This entry searches 14 crystals that contain oxygen for one with a band gap of 5.5 eV, within 0.2 eV. Candidates are calculated one by one with PBEsol+D3(BJ) in GPAW 26.7.0. Structures were relaxed with PBE before these calculations. The table lists the mean atomic mass of all candidates, known beforehand.

```
candidate    structure  mean atomic mass (u)
SiGeO4            Cmmm                  27.5
Rb2SnO2     P2_12_12_1                  64.3
ZnO           wurtzite                  40.7
CdSO4           Pmn2_1                  34.7
BaCaCu2O4         Amm2                  46.1
KBe2BCl2O3         R32                  20.8
CsTe2O6          Fd-3m                  53.8
In3Ag5O4          C2/m                  79.0
MgIn4CdO8        F-43m                  51.7
ZnCuSn2O6           R3                  46.2
MgZnO2            R-3m                  30.4
Cs2AsPH4O8          Pm                  31.5
NaLaSn2O6        Fm-3m                  49.5
Mg2SiSnO6           Cm                  29.1
```

For crystals that contain oxygen, earlier results indicate that the band gap is mostly smaller where the mean atomic mass is higher. The search uses this to decide which candidate to try.

The search starts with MgZnO2. The result is 2.3 eV. Too low, so the search moves to a lower mean atomic mass. KBe2BCl2O3 has 20.8 u and gives 5.5 eV. That matches 5.5 eV. Search done after two runs.